Question: which of 14 crystals of three elements has a maximum zone-centre phonon frequency without LO shift of 1028.2 cm⁻¹, within 30.0 cm⁻¹? Maximum zone-centre phonon frequency without LO shift was calculated one candidate at a time with PBEsol in the unnamed code.

The mean nearest-neighbour distance of each candidate is known from earlier calculations:

| candidate | mean nearest-neighbour distance (Å) |
|---|---|
| W3MoO12 (Pmm2) | 1.82 |
| MgSn2As2 (R-3m) | 2.77 |
| Sc3In2N5 (C2/m) | 2.23 |
| Zr5Al2C3 (R-3m) | 2.42 |
| ThGeS (I4/mmm) | 2.84 |
| In2SnTe (I-42d) | 2.82 |
| BaHgS2 (R-3m) | 2.51 |
| In5As2P3 (I-4m2) | 2.57 |
| SrHfO3 (R-3c) | 2.16 |
| Mg3Zn2O5 (R-3m) | 2.11 |
| SiGeO4 (I4_1md) | 1.79 |
| MgCd2Te3 (Cmc2_1) | 2.79 |
| Co2WMo (Cmmm) | 2.61 |
| SiSnAs2 (I-42d) | 2.50 |

Earlier results for crystals of three elements show that those with a larger mean nearest-neighbour distance mostly have a lower maximum zone-centre phonon frequency without LO shift. That guides the choice here.

The calculated maximum zone-centre phonon frequency without LO shift of SrHfO3, the first candidate, is 811.7 cm⁻¹.

Too low, so next a crystal with a smaller mean nearest-neighbour distance: W3MoO12 (1.82 Å), which gives 1025.5 cm⁻¹.

That is close enough to 1028.2 cm⁻¹ to be within the tolerance, so this crystal is the one sought.